We search for the share of Rb replaced by Cs that brings the electronic permittivity of RbH (rock salt) to 3.05. The tolerance is 0.02. All runs use PBEsol in Quantum ESPRESSO 7.5. Runs are possible only at 0, 25, 50, 75 and 100 %.

A run at 100 % comes first. It gives 3.29. The first run at an extreme setting gave a value that was too high. This leaves settings on one side only. We therefore try 50 %. The result is 3.13. A linear estimate from the last two runs points to about 25 %. We run at 25 %, the closest setting available. The result is 3.04. This is close enough to the target of 3.05. The search is complete.